A search over pressure for the wanted density of KCl (rock salt)

The goal is a density of 2.090 g/cm³ for KCl (rock salt), within 0.020 g/cm³. We look for the pressure that gives it. The runs use MACE-MPA-0 in MACE. Nothing between the listed points is computed. The available settings are 0, 1, 2, 3 and 4 GPa.

At 0 GPa, the first run gives 1.892 g/cm³.

The value came out too low. What we know is that pressure raises the density. So 2 GPa is the sensible next step. It gives 2.094 g/cm³.

This is close enough to 2.090 g/cm³. We are done, after two runs.